Among 11 crystals that contain iridium, we look for one with an elastic constant C12 of 70 GPa, within 8 GPa, calculating the elastic constant C12 with PBEsol in CP2K for one candidate at a time.

Each candidate's mean nearest-neighbour distance is already available from earlier calculations, and we list these values here.

| candidate | structure | mean nearest-neighbour distance (Å) |
|---|---|---|
| TiCo2Ir | P4/mmm | 2.57 |
| IrSn2 | fluorite | 2.79 |
| LaIrPb3 | I4mm | 2.84 |
| CaIr2As2 | I4/mmm | 2.62 |
| TaCo2Ir | P4/mmm | 2.61 |
| BaIrO3 | cubic perovskite | 2.18 |
| NiIr | P4/mmm | 2.57 |
| IrO2 | Pa-3 | 1.99 |
| IrBi3 | Im-3 | 2.75 |
| IrAs3 | Im-3 | 2.46 |
| NiIrSi4 | P4/mmm | 2.37 |

Earlier work on crystals that contain iridium shows that their mean nearest-neighbour distance and elastic constant C12 mostly move in opposite directions: a larger mean nearest-neighbour distance tends to mean a lower elastic constant C12. This informs our choice.

The first candidate is NiIrSi4, with an elastic constant C12 of 106 GPa. Being above the target, this calls for a candidate with a larger mean nearest-neighbour distance. IrAs3, at 2.46 Å, gives 74 GPa. This is close enough to 70 GPa to satisfy the tolerance, and we take this crystal as the result.